Here we search for the pressure that brings the volume per atom of PbS (rock salt) to 24.0 Å³, to within 0.2 Å³. Each trial is a calculation with SevenNet-0 in SevenNet. Only 0, 2, 4 and 8 GPa are available as settings for the runs, and any answer must be chosen from among them.

Our first calculation, at 4 GPa, yields 25.3 Å³. Since the result so far is too high and since pressure lowers the volume per atom, the sensible next step is 8 GPa. Running it gives 24.0 Å³. This is close enough to 24.0 Å³ to count as a match, so no further runs are needed. In total we made two runs.